**Minimum direct gap of SnSiO4 (Cmmm) as a function of biaxial strain in the (001) plane: locating a target value**

Using VASP with PBEsol, a series of runs is made to locate the biaxial strain in the (001) plane at which the minimum direct gap of SnSiO4 (Cmmm) matches 1.770 eV to within 0.030 eV. The available runs are restricted to -2, -1, 0, +1 and +2 %.

Starting at 0 % yields 2.071 eV.

This is above the target, and a single run does not show which way to move, so a second run is made at +2 %. It gives 1.770 eV.

The target is reached to within tolerance, and the search ends.